### Search among crystals of space group Pnma for a target formation energy

A crystal with a formation energy of -0.36 eV/atom, within 0.06 eV/atom, is sought among 12 crystals of space group Pnma. One candidate at a time is calculated with rVV10 in the unnamed code. The volume per atom of each candidate is known from earlier calculations. The values are listed below.

```
candidate,volume per atom (Å³)
Sb2Se3,28.86
SnSe,28.85
Sc2Se3,21.77
GeS,22.21
MoTeSe,24.28
SnS,25.89
CO2,14.04
SnTe,34.10
MoO3,12.92
As2Se3,25.75
GeTe,29.14
WTe2,27.06
```

Earlier results for crystals of space group Pnma show that those with a larger volume per atom mostly have a higher formation energy. This guides the choice among the candidates. The first calculation, for As2Se3, gives -0.09 eV/atom. Since the value is too high, MoTeSe is taken next for its smaller volume per atom of 24.28 Å³. The result is -0.37 eV/atom. This value is within the tolerance. The search ends with this crystal, after two runs.